The minimum direct gap of crystals that contain antimony and the choice of a candidate

This search covers 12 crystals that contain antimony. The target is a minimum direct gap of 1.848 eV, within 0.100 eV, calculated with PBE in VASP 6.6.1 for one candidate at a time. Earlier calculations give the mean nearest-neighbour distance of each candidate, listed below.

| candidate | mean nearest-neighbour distance (Å) |
|---|---|
| GeSnSb4S8 (P1) | 2.455 |
| GePbSb2TeSe4 (Cm) | 2.706 |
| Rb3Au3Sb2 (R-3m) | 3.094 |
| KMgSb (P4/nmm) | 3.178 |
| PbSbPO6 (P312) | 1.870 |
| TaSbO4 (Cmmm) | 2.046 |
| Ba2TaSbO6 (R-3) | 2.198 |
| Li3SbTe4O12 (P1) | 1.927 |
| Al6SbAs5 (P3m1) | 2.496 |
| Al2GaSbAs2 (I-4m2) | 2.534 |
| NaSbO3 (R-3) | 2.081 |
| InAlSb2 (R3m) | 2.740 |

Within crystals that contain antimony, earlier data show that crystals with a larger mean nearest-neighbour distance mostly have a smaller minimum direct gap. This is used to direct the search. First, KMgSb is calculated, giving 1.267 eV. The value lies below the target. The next candidate has a smaller mean nearest-neighbour distance: InAlSb2, at 2.740 Å, which gives 0.184 eV. The result for InAlSb2 moved away from the target, contrary to the rule of thumb. The mean nearest-neighbour distance therefore does not decide the matter alone. The search continues. Since the result is too low, PbSbPO6 is chosen next for its smaller mean nearest-neighbour distance of 1.870 Å. The result is 2.786 eV. A straight line through the last two results puts the target at a mean nearest-neighbour distance of about 2.184 Å. Of the candidates left, Ba2TaSbO6 comes nearest (2.198 Å), and it gives 1.876 eV. This crystal is the one sought, and the search ends here.